This search addresses the biaxial strain in the (010) plane at which Sc2AlGaIn2N6 (Pm) attains a density of 6.318 g/cm³ (tolerance 0.009 g/cm³), using UPET 0.3.1 at the PET-MAD-S 1.6 level. The search was confined to the discrete settings -1, -0.5, 0, +0.5 and +1 %.

An initial run at 0 % yields 6.367 g/cm³. +0.5 % was tried next, because the value so far was too high and stretching a crystal usually lowers its density. It gave 6.319 g/cm³. The target of 6.318 g/cm³ is thus met within the tolerance, and no further runs were required.